Using LDA in Quantum ESPRESSO, we calculate the lattice parameter a of YPtSb (half-Heusler) at several settings of the pressure, looking for the one that gives 6.460 Å within 0.002 Å. Runs are available at 0, 0.5, 1, 1.5 and 2 GPa and at no other settings.

A first calculation at 2 GPa yields 6.441 Å. Our current value is too low. Because pressure usually shortens the lattice parameters, the next run uses 1 GPa, and the result is 6.459 Å. This is within the tolerance of the target, so the search ends here after two runs.